## Searching point defects in crystals that contain tin for a chosen change in volume per atom

Among 13 point defects in crystals that contain tin, we search for one whose change in volume per atom equals -4.639 % to within 0.200 %. Each candidate is calculated in turn with GFN1-xTB in tblite 0.8.0.

As a starting point, the following table gives the distance to the site's neighbours of each candidate, taken from earlier calculations.

```
candidate	crystal structure	defect	mean distance to neighbours (Å)
Ge3Sn5	P-43m	As-doped, cell of 32 atoms	2.6738
Si3Ge4Sn	Cm	6.25% C	2.1011
SiSn	R3m	Ge-doped, cell of 30 atoms	2.6490
Si5Sn3	P3m1	20% P	2.4507
Si2Sn	P-3m1	B-doped, cell of 24 atoms	2.2166
Si7Ge3Sn2	P3m1	Ga-doped, cell of 36 atoms	2.5639
SiGe6Sn	P3m1	B-doped, cell of 32 atoms	2.2665
SiGe4Sn3	P-43m	Al-doped, cell of 32 atoms	2.4651
Si2Ge5Sn	R3m	25% Sb	2.7379
Si5Sn	P-3m1	B-doped, cell of 36 atoms	2.2070
Si2Ge2Sn	R3m	As-doped, cell of 30 atoms	2.6261
SiGe5Sn2	P3m1	25% Sb	2.6474
Si4GeSnC4	Cm	N-doped, cell of 30 atoms	1.9604
```

Earlier results for point defects in crystals that contain tin show that those with a larger distance to the site's neighbours mostly have a larger change in volume per atom. This trend guides the choice among the candidates.

1. We begin with Ge-doped SiSn, for which the calculation gives 0.526 %.
2. Since the value is too high, we move to a crystal with a smaller distance to the site's neighbours, namely Si3Ge4Sn with 6.25% C at 2.1011 Å. Its result is -4.729 %.

The search thus ends with this crystal, which matches the target of -4.639 % within the tolerance. In total it took two runs.